Selection of a crystal by volume per atom from crystals of three elements

Target: a volume per atom of 14.723 Å³, within 0.700 Å³. Candidates: 9 crystals of three elements. Method: LDA in CP2K, one candidate per run.

Candidates, with their mean atomic mass as already known:

```
candidate	mean atomic mass (u)
Ca2SbCl (P3m1)	59.34
SiSn2C (R3m)	69.38
Ga5In3Sb8 (I-4m2)	104.20
InBN2 (Pmn2_1)	38.41
In2PBr (Pmn2_1)	85.13
BiVO4 (I4_1/amd)	53.99
ZrPbTe3 (R3m)	136.24
NaBiO3 (C2/m)	55.99
MgZn3S4 (R3m)	43.59
```

Previous results on crystals of three elements indicate that the volume per atom is mostly larger when the mean atomic mass is higher. This trend directs the search.

Run 1: In2PBr, with a volume per atom of 28.110 Å³.

Since the value is above the target, the search moves to a lower mean atomic mass. InBN2, at 38.41 u, yields 9.671 Å³.

By a linear estimate, the target corresponds to a mean atomic mass of about 51.21 u. Among the remaining crystals, BiVO4 at 53.99 u is closest. It gives 14.050 Å³.

The crystal meets the criterion, so no further candidate is needed. Total: three runs.